A value of the biaxial strain in the (0001) plane is looked for at which the in-plane stress of MgGeN2 (R3m) lies within 0.60 GPa of 3.28 GPa. The calculations are done in VASP with PBE. Calculations can be run only at the following settings: -2, -1, +1 and +2 %.

First, the calculation is run at −2 %, giving −6.80 GPa.

So far the result is too low. It is known that more stretching needs more tensile stress. Accordingly, +1 % is tried next, and 2.95 GPa is obtained. The target is therefore met within the tolerance, and the search ends here after two runs.